This entry records a search among 12 crystals that contain niobium for one with a Debye temperature of 507.6 K, to within 20.0 K. Candidates are calculated one after another using PBEsol in SIESTA. As a guide, the mean atomic mass of each candidate is tabulated below.

```
candidate     structure  mean atomic mass (u)
NbVCN             P-6m2                 42.47
NbC           rock salt                 52.46
NbVC2            P4/mmm                 41.97
TaNb          CsCl type                136.93
NbS              I4_1md                 62.48
TaNbN2             Imm2                 75.47
Ba2YNbO6          Fm-3m                 55.25
NbAu3Te3Se          R3m                143.20
HfNbO4            I-4m2                 55.90
K2TaNbO6          Fm-3m                 44.80
NbO               Pm-3m                 54.45
NbC         zinc blende                 52.46
```

Earlier results for crystals that contain niobium show that those with a higher mean atomic mass mostly have a lower Debye temperature. This trend guides the choice of candidates here.

Starting with K2TaNbO6, the result was 660.0 K. As the value is too high, the search moved to a higher mean atomic mass, choosing NbS (62.48 u). The calculation gave 520.6 K. This identifies the crystal in question, and no further candidates were examined.